**Locating a chosen band gap among crystals of space group C2/m**

The search concerns 15 crystals of space group C2/m, and the goal is a band gap of 5.2 eV, within 0.1 eV. With r2SCAN in the unnamed code, the candidates are calculated one at a time.

The table that follows lists the formation energy of each candidate, taken from earlier calculations.

```
candidate   formation energy (eV/atom)
Cd3Se2S                          -0.68
Fe4Ni3                            0.06
NaAu7O4                          -0.20
Ti2V2WMo                         -0.01
V3IrO8                           -2.20
Sr4MnPdO6                        -2.49
HfW2Si6                          -0.30
YScSi2O7                         -3.48
Mg5Cd2O7                         -2.40
Ba3MoO6                          -2.79
YScN2                            -2.02
Sc2AlIn2N5                       -1.03
NiCuPd2Sn4                       -0.30
Cd5PbS6                          -0.73
CdSn5S6                          -0.46
```

Earlier results for crystals of space group C2/m show that those with a higher formation energy mostly have a smaller band gap. This trend guides the choice of candidates.

For Ba3MoO6, the first candidate, the calculation gives 2.4 eV.

Being too low, the value points to a lower formation energy. Accordingly, YScSi2O7 (-3.48 eV/atom) is calculated next, giving 5.2 eV.

With this result inside the tolerance, the search among the crystals stops here.